**Finding a crystal with a set minimum direct gap among crystals that contain gallium**

The aim is to find, among 10 crystals that contain gallium, a crystal with a minimum direct gap of 3.1 eV, to within 0.1 eV. Each candidate is calculated in turn with LAK in VASP 6.6.1. All calculations start from structures relaxed with r2SCAN.

For guidance, here is the mean atomic mass of each candidate, known beforehand.

| candidate | structure | mean atomic mass (u) |
|---|---|---|
| Ga2Se3 | C2/m | 75.27 |
| ScGaN2 | P3m1 | 35.67 |
| Al2Ga3InN6 | Pm | 38.50 |
| AlGaBN3 | P3m1 | 24.92 |
| Al2Ga3InN6 | P-4m2 | 38.50 |
| AlGaInP3 | P6_3mc | 50.74 |
| Al4GaP5 | Imm2 | 33.25 |
| CaGaGeH | P3m1 | 45.86 |
| Ga4SbAs3 | Pmm2 | 78.18 |
| GaIn5N6 | Amm2 | 60.66 |

I rely on a trend from earlier results for crystals that contain gallium: those whose mean atomic mass is higher mostly have a minimum direct gap that is smaller.

The search begins with GaIn5N6, with a minimum direct gap of 0.8 eV. The result is below the target. Next is AlGaBN3, whose mean atomic mass is lower at 24.92 u. It gives 4.2 eV. From a straight line through the two latest results, the target lies near a mean atomic mass of 36.48 u. ScGaN2, with 35.67 u, is closest and gives 3.0 eV. This crystal fits the requirement. Search complete.